Share of Nb replaced by W needed for a target mean nearest-neighbour distance in TaNbC2 (P-6m2)

The question is which share of Nb replaced by W brings the mean nearest-neighbour distance of TaNbC2 (P-6m2) to 2.209 Å, within 0.002 Å. It is answered with LDA in VASP 6.6.1. Values are available at 0, 33.3, 66.7 and 100 %. Other settings have no entries.

First run: at 100 %, 2.197 Å.

The first result, from an end setting, was too low. Settings on one side are all that is left. We try 66.7 % next. The result is 2.209 Å. This is close enough to 2.209 Å. The search is complete.